Which of the crystals of space group P4/mmm that contain cobalt has the wanted density of states near the Fermi level

I looked for a crystal among 12 crystals of space group P4/mmm that contain cobalt with a density of states near the Fermi level of 0.977 states/eV per atom within 0.020 states/eV per atom, calculating one candidate at a time with PBEsol in Quantum ESPRESSO 7.5. Before these calculations, the structures were relaxed with PBE, a different method. The table gives the known mean atomic mass of each candidate.

| candidate | mean atomic mass (u) |
|---|---|
| CoRuSi2 | 54.04 |
| Ti4Co5Pt | 68.12 |
| CoWSi2 | 74.74 |
| NbAlCo2 | 59.44 |
| TaNbCo6 | 78.43 |
| FeCo2Ni | 58.10 |
| YCoPb5 | 169.12 |
| Co2NiIr | 92.19 |
| TaCo2Ru | 99.97 |
| YGa5Co | 70.92 |
| CoRuSi4 | 45.39 |
| MnAl2Co | 41.96 |

Earlier results for crystals of space group P4/mmm that contain cobalt show that those with a higher mean atomic mass mostly have a higher density of states near the Fermi level. I used this to choose the candidates.

For Co2NiIr, the first candidate, the result is 1.488 states/eV per atom.

The result is above the target, so I took MnAl2Co, with a lower mean atomic mass of 41.96 u. It gives 0.442 states/eV per atom.

The last two results give a linear estimate of about 67.65 u for the mean atomic mass. Among the remaining candidates, Ti4Co5Pt is nearest at 68.12 u. It gives 0.963 states/eV per atom.

This is the crystal in question. The search is finished after three runs.